Adjusting the share of Sr replaced by Ca to set the density of SrS (rock salt)

For SrS (rock salt), we searched for the share of Sr replaced by Ca yielding a density of 3.33 g/cm³ within 0.05 g/cm³, with each run calculated at the PBE level in GPAW. Runs can be carried out only at 0, 25, 50, 75 and 100 %, with no intermediate settings.

At 75 %, the initial run returns 2.84 g/cm³. This falls below the target, so a second run at 50 % was needed to see which way to proceed, and it gives 3.09 g/cm³.

From a straight line through the last two points, the target should lie at roughly 26 %. The run at 25 %, the nearest setting available, yields 3.34 g/cm³. The result lies close enough to 3.33 g/cm³ to fall within the tolerance, and no further runs are needed.